## Finding the pressure that gives SnPb2Se3 (P-3m1) a wanted volume per atom

We want the volume per atom of SnPb2Se3 (P-3m1) to be 27.876 Å³, within 0.100 Å³, and vary the pressure to get there. The calculations use PBE in CP2K 2026.2. The available settings are 0, 1, 2, 3 and 4 GPa. Runs at other values are not possible.

The first run, at 0 GPa, gives 29.476 Å³. So far the result is too high. From physics we know that pressure lowers the volume per atom. Following that, the next run is at 1 GPa, which gives 28.889 Å³. From the last two results, a straight line meets the target at roughly 2.7 GPa. The run at 3 GPa, the closest available, gives 27.873 Å³. The result falls within the tolerance. No further runs are needed.